## Finding the biaxial strain in the (100) plane that gives MgBe3O4 (I-42m) its target band gap

At which biaxial strain in the (100) plane does the band gap of MgBe3O4 (I-42m) hit 8.52 eV, within 0.01 eV? We find out by running PBE0 calculations in the unnamed code. The geometries were taken as relaxed with r2SCAN, a different method from the one used for these results. For this study, runs are limited to -1.5, -1, -0.5 and 0 %, with nothing in between.

At -0.5 %, the first result is 8.49 eV. Since the result is too low and a single run gives no direction, we add a run at 0 %, which gives 8.46 eV. From the last two runs, a linear estimate lands at about -1.00 %. The closest setting we can use is -1 %. Result: 8.52 eV. That result is within the tolerance, which wraps up the search after three runs.

The runs described above are gathered in the following table, listed in the order they were run.

| strain (%) | band gap (eV) |
|---|---|
| -0.5 | 8.49 |
| 0 | 8.46 |
| -1 | 8.52 |